One at a time, 10 crystals of space group P2/m that contain cobalt are calculated with MEAM in LAMMPS until one has a bulk modulus of 183.31 GPa, within 2.00 GPa. From earlier calculations, the candidates have the following values of volume per atom.

```
candidate    volume per atom (Å³)
Fe3Co2Ni                     11.6
MnFeCoNi                     11.5
Al7Co                        15.3
MnFe2Co2Ni7                  11.3
Fe7Co6Ni                     11.6
Al7Co2Ni5                    11.9
Co5Ni                        11.0
Fe7Co                        11.7
Al2CoNi                      11.9
MnFeCo2                      11.4
```

Among crystals of space group P2/m that contain cobalt, a larger volume per atom has mostly gone with a lower bulk modulus in earlier results. The search uses this as a guide, within crystals of space group P2/m that contain cobalt.

First candidate: Fe3Co2Ni. It gives 203.39 GPa. Too high. The next candidate should have a larger volume per atom, so Al7Co2Ni5 (11.9 Å³) is tried. It gives 157.62 GPa. A straight line through the two latest results meets the target at a volume per atom of about 11.7 Å³. Fe7Co (11.7 Å³) is the nearest still untried, and it gives 183.27 GPa. This crystal is the one sought. The search is complete after three runs.